# Finding the biaxial strain in its plane that gives WS2 (single layer) the wanted mean nearest-neighbour distance

We seek the biaxial strain in its plane at which WS2 (single layer) attains a mean nearest-neighbour distance of 2.4048 Å to within 0.0008 Å, determining it through PET-MAD-S 1.6+D3(BJ) calculations in UPET 0.3.1. In practice this question can only be addressed at -1, -0.5, 0, +0.5 and +1 %, since these are the only settings at which runs are possible.

Starting at 0 %, one obtains 2.4091 Å.

The result so far was too high, and since stretching a crystal usually moves its atoms apart, the next run used -0.5 %, which gave 2.4050 Å.

This value is within the tolerance of the target, so no further runs were needed, and the search was complete after two runs.